At what share of B replaced by Ga does InB2N3 (P6_3/mcm) have a band gap of 2.60 eV, within 0.08 eV? This is determined by calculation, using HSE06@PBE in GPAW. The crystal structures were relaxed beforehand with rev-vdW-DF2. For this study, calculations are possible at 0, 25, 50, 75 and 100 % and at no other setting.

A first calculation at 100 % yields 1.75 eV.

Starting from an extreme setting produced a value that is too low, so every remaining candidate lies on the opposite side. Running 75 % next yields 1.99 eV.

The last two runs, joined by a straight line, point to about 11 %. The run at 0 %, the nearest available, gives 3.42 eV.

On a linear estimate the target lies at roughly 43 %, so the next run was at 50 %. It gives 2.55 eV.

This meets the target of 2.60 eV within tolerance. The search is complete after four runs.